For AgW3 (Cmmm), we searched for the pressure at which the density equals 17.438 g/cm³ to within 0.020 g/cm³, using PBEsol as implemented in GPAW 26.7.0. Runs could be performed only at 0, 1.5, 3 and 4.5 GPa.

The first run, at 0 GPa, gives 17.221 g/cm³. Our value is too low. We know that pressure raises the density, so the next setting to try is 3 GPa, and it yields 17.424 g/cm³. This is within the tolerance of the target, and the search ends here.